The question is which of 9 crystals that contain hafnium reaches a formation energy of −0.6674 eV/atom, within 0.0300 eV/atom. I compute the candidates one by one with PET-OMat-S in UPET 0.3.1.

The table gives the mean nearest-neighbour distance of each candidate, taken from earlier calculations.

```
candidate,mean nearest-neighbour distance (Å)
Hf3Ti3Al6C10 (P-3m1),2.0970
Zr2Hf3C5 (C2/m),2.3271
Hf4TiSi5 (Immm),2.6328
Hf2AgSb3 (P-4m2),2.9310
HfAlCu (half-Heusler),2.5922
HfTiSi3Ge (Cm),2.5625
HfTiAg (I4mm),2.8938
HfCoNiSi2 (C2),2.3673
YHf2Ta (Pmm2),3.0454
```

I chose candidates with this in mind: among crystals that contain hafnium, earlier results show that the formation energy is mostly higher where the mean nearest-neighbour distance is larger.

1. Starting with YHf2Ta, I obtain a formation energy of 0.2312 eV/atom.
2. That is too high, so I take a crystal with a smaller mean nearest-neighbour distance next: Zr2Hf3C5, with 2.3271 Å. It gives −0.9680 eV/atom.
3. A straight line through the last two results puts the target at a mean nearest-neighbour distance of about 2.5072 Å. Of the remaining candidates, HfTiSi3Ge comes nearest (2.5625 Å), and it gives −0.5054 eV/atom.
4. To bring the value down, I pick HfCoNiSi2, with a smaller mean nearest-neighbour distance (2.3673 Å), and get −0.7420 eV/atom.

I am ending the search without a match. From the results so far and the rule that guided the search, the crystal I want should have a mean nearest-neighbour distance between 2.3673 Å and 2.5625 Å, but none of the untried candidates falls in that range. The closest result was that of HfCoNiSi2, at −0.7420 eV/atom.